# Biaxial strain in the (0001) plane needed for a chosen density in TaWSe2S2 (P3m1)

The density of TaWSe2S2 (P3m1) should come to 8.857 g/cm³, give or take 0.040 g/cm³. We vary the biaxial strain in the (0001) plane and compute the density with PBE+D3(BJ) in VASP. The search is limited to -3, -1.5, 0, +1.5 and +3 %. Runs at other settings are not possible.

We start at 0 %. The result is 8.417 g/cm³.

The value so far is too low. Since stretching a crystal usually lowers its density, the next setting is -1.5 %. It gives 8.640 g/cm³.

From the last two runs, a straight line hits the target at roughly -3.0 %. At -3 %, the closest setting, the result is 8.867 g/cm³.

That matches 8.857 g/cm³ within the tolerance, and the search is done.